The search covers 15 crystals of space group Fm-3m. Sought: a mean nearest-neighbour distance of 2.1072 Å within 0.0300 Å, calculated with PBEsol in Quantum ESPRESSO 7.5, one candidate per run.

The table gives the known mean atomic mass of each candidate.

| candidate | mean atomic mass (u) |
|---|---|
| Ba2TaRuO6 | 65.3 |
| Na2TaBr6 | 78.5 |
| Ca2NiMoO6 | 33.1 |
| InMo3 | 100.7 |
| Co9S8 | 46.3 |
| Ba2YNbO6 | 55.2 |
| K2NbVO6 | 31.8 |
| Cs2TeCl6 | 67.3 |
| Nb3Mo | 93.7 |
| Sr2HfGeO6 | 52.2 |
| Cs2LiMoF6 | 48.3 |
| Ge3Sn | 84.1 |
| Fe3Pd | 68.5 |
| Li3Zn | 21.5 |
| NbW3 | 161.1 |

For crystals of space group Fm-3m, mean atomic mass and mean nearest-neighbour distance have mostly risen together in earlier results: a higher mean atomic mass, a larger mean nearest-neighbour distance. Candidates are picked accordingly.

Run 1: K2NbVO6. Result 2.0697 Å. Being below the target, this result points to a crystal with a higher mean atomic mass. Ca2NiMoO6, whose mean atomic mass is 33.1 u, gives 2.0665 Å. Ca2NiMoO6 does not follow the rule of thumb: its result is further from the target. Other factors besides the mean atomic mass play a part. Since the value is below the target, Co9S8 follows, with its higher mean atomic mass of 46.3 u. It gives 2.1118 Å. This crystal is the one sought. Search complete.